I want the pressure at which MgSe (wurtzite) has a band gap of 4.32 eV, to within 0.02 eV. The runs are G0W0@PBE calculations in VASP 6.6.1. Structure relaxation was done earlier, with PBEsol. My calculations are restricted to 0, 1.5, 3, 4.5 and 6 GPa, so the answer has to come from those runs.

Run 1, at 0 GPa, gives 4.08 eV. Result of the first run too low, and that run used the extreme setting at its end of the range. So I can only move one way. 1.5 GPa gives 4.22 eV. Drawing a straight line through the last two results, I expect the target near 2.6 GPa. I run the closest setting, 3 GPa, and get 4.33 eV. The result matches the target of 4.32 eV closely enough, so I end the search.

All runs described above are listed below in the order I made them.

| pressure (GPa) | band gap (eV) |
|---|---|
| 0 | 4.08 |
| 1.5 | 4.22 |
| 3 | 4.33 |